For MnNiO3 (R-3), we search for the strain along [1-100] under uniaxial stress that gives a density of 5.388 g/cm³ within 0.005 g/cm³, using PET-OMat-S in UPET 0.3.1. A run is possible at 0, +1.5, +3 and +4.5 %, and at no setting in between or beyond.

We start at +3 % and obtain 5.354 g/cm³. Because the value is too low and stretching a crystal usually lowers its density, the search chooses 0 % next. That run returns 5.421 g/cm³. The last two runs, joined by a straight line, point to about +1.5 %. The closest available setting, +1.5 %, gives 5.388 g/cm³. This value falls within the tolerance of the target, so the search ends here after three runs.